Screening crystals of four elements for a desired band gap

The question considered here is which of 12 crystals of four elements reaches a band gap of 4.515 eV to within 0.200 eV. Calculations in VASP 6.6.1 with HSE06 address it, candidate by candidate. Structural relaxation had been carried out beforehand with r2SCAN, and the resulting structures were used without further change. For all candidates, the mean atomic mass is known in advance and is given below.

```
candidate          mean atomic mass (u)
Ti2SnPb3O9 (Pm)                      65
Li2Al2SeS3 (C2)                      30
GeAs2Te2S2 (Imm2)                    77
TaNb2VO10 (Cm)                       41
LaYSc2O6 (Cm)                        41
KLaZr2O6 (P4/mmm)                    46
Ga2In3As3P2 (R3m)                    77
Al3B2As3P2 (R3m)                     39
CdHg2Se2S (Imm2)                    117
Cd2Cu2AsP (P-6m2)                    76
ZnIn2SnO6 (R3)                       51
Sr4TiSnO8 (C2/m)                     46
```

Among crystals of four elements, a higher mean atomic mass has generally been found to accompany a smaller band gap in earlier results. The selection of candidates is guided accordingly. As the first candidate, Ga2In3As3P2 is calculated, yielding a band gap of 0.664 eV. To raise the result, a candidate with a lower mean atomic mass is selected, namely Al3B2As3P2 (39 u). It yields 1.289 eV. Since the result falls short of the target, the next candidate is chosen with a lower mean atomic mass. This is Li2Al2SeS3, with a mean atomic mass of 30 u, and its calculation yields 4.384 eV. The result matches the target of 4.515 eV within the tolerance, so this crystal is identified as the one sought.